We look for the biaxial strain in the (001) plane at which the minimum direct gap of ZrTiO4 (I-4m2) reaches 2.785 eV within 0.010 eV, and answer this with LDA calculations in VASP. Only the settings -3, -2, -1 and 0 % are open to calculation.

Our first run uses 0 % and returns 2.514 eV. A first result below the target at the outermost setting leaves only one direction open. The search therefore turns to -1 % and finds 2.586 eV. From a linear estimate through the last two runs, the target lies at about -3.8 %. The closest setting we can use is -3 %, which gives 2.779 eV. This lies within the tolerance of the target, so the search ends.